# Search across films with (010) faces for a given ionisation energy

This workflow searches 11 films with (010) faces for an ionisation energy of 6.191 eV, accepting results within 0.100 eV. Each candidate is calculated in turn with PBEsol in GPAW. The crystal structures were relaxed beforehand with PBE. For reference, the table below lists the band gap of every candidate, taken from earlier calculations.

| candidate | crystal structure | film | band gap (eV) |
|---|---|---|---|
| Si2GeN4(010) | P2_1/m | 7.5 Å | 0.9 |
| NaNO2(010) | Imm2 | 13.7 Å | 1.9 |
| SiGeO4(010) | P2_1/c | 4.4 Å | 3.0 |
| Cd3TeSeS(010) | Imm2 | 8.9 Å | 1.1 |
| ZnGeN2(010) | Pna2_1 | 9.7 Å | 1.5 |
| BeCd2Se2S(010) | Imm2 | 18.4 Å | 1.2 |
| Al2GaAsP2(010) | Imm2 | 11.8 Å | 1.0 |
| HfTiO4(010) | P2_1/m | 5.5 Å | 3.6 |
| RbAlO2(010) | Pna2_1 | 11.9 Å | 2.6 |
| AlGa3AsP3(010) | Cm | 9.8 Å | 1.0 |
| YScInN3(010) | – | 7 Å, Y at the surface | 1.1 |

The search draws on a trend seen in earlier results for films with (010) faces, where a larger band gap mostly comes with a higher ionisation energy.

The calculation for Al2GaAsP2(010), the first candidate, yields an ionisation energy of 5.331 eV.

As the value falls short of the target, a crystal with a larger band gap is chosen next. This is ZnGeN2(010), at 1.5 eV, and the result is 6.054 eV.

The last two results, joined by a straight line, indicate a band gap of around 1.6 eV. The closest candidate still available is NaNO2(010) (1.9 eV). Its result is 6.247 eV.

This crystal meets the target of 6.191 eV, which concludes the search after three runs.